Calculations with PBE in SIESTA 5.4.2 were used to find the strain along [100] under uniaxial stress that brings the volume per atom of AgAu (P4/mmm) to 17.95 Å³ within 0.01 Å³. Calculations are available only at -1, 0, +1 and +2 %.

A first run was made at 0 %. It gives 17.99 Å³. Because stretching a crystal usually gives it more volume and the present value is too high, setting −1 % was taken next. It gave 17.95 Å³. The deviation from the target of 17.95 Å³ is within the tolerance, and the search ends after two runs.